For WS2 (single layer), the minimum direct gap depends on the biaxial strain in its plane. The aim is a minimum direct gap of 1.87 eV, within 0.03 eV. We calculate it with PBE in CP2K. Calculations are available only at the following settings: -1.5, 0, +1.5 and +3 %.

The first setting is +3 %. It gives 1.51 eV. The value from the first run is too low. That run used the outermost setting, so nothing lies further in that direction. We therefore turn to +1.5 %, and obtain 1.68 eV. Drawing a straight line through the last two points, we expect the target near −0.2 %. The run at 0 %, the nearest setting, gives 1.88 eV. This lies within the tolerance of the target, so the search ends.